The volume per atom of MnFeB8 (P2/m) was calculated with UPET 0.3.1 at the PET-OMat-S level for several values of the strain along [001] under uniaxial stress, until a value of 7.136 Å³ was reached within 0.009 Å³. Only the settings -3, -2, -1 and 0 % could be sampled in the calculations.

The search was started at -1 %, where 7.158 Å³ was found. The value obtained so far was too high. Since stretching a crystal usually gives it more volume, the search moved to -3 %, which gave 7.072 Å³. The runs at -3 % and -1 % lie on either side of the target. An intermediate setting, -2 %, was therefore used, and 7.115 Å³ was obtained. No setting was found that meets the tolerance. The results for -2 % and -1 %, two neighbouring settings, lie on either side of 7.136 Å³. With 7.115 Å³, -2 % comes closest. Interpolating linearly between the two results gives an estimate of about -1.5 %.